Finding the biaxial strain in the (100) plane that gives Si3SnO8 (C2/m) a chosen band gap

For Si3SnO8 (C2/m), we need the biaxial strain in the (100) plane at which its band gap comes to 3.15 eV within 0.01 eV. We find it with PBE runs in VASP. Only the settings -0.5, 0, +0.5 and +1 % are available for runs.

The first run, at +1 %, gives 2.87 eV. Because the first run already sat at one end of the range and came out too low, the search can only move to one side. With +0.5 %, the result is 2.96 eV. From a straight line through the two latest results, the target should lie near -0.56 %. The closest setting, -0.5 %, gives 3.15 eV. Since this falls within the tolerance, no further run is needed.

The runs described above are listed below in the order they were made.

| strain (%) | band gap (eV) |
|---|---|
| 1 | 2.87 |
| 0.5 | 2.96 |
| -0.5 | 3.15 |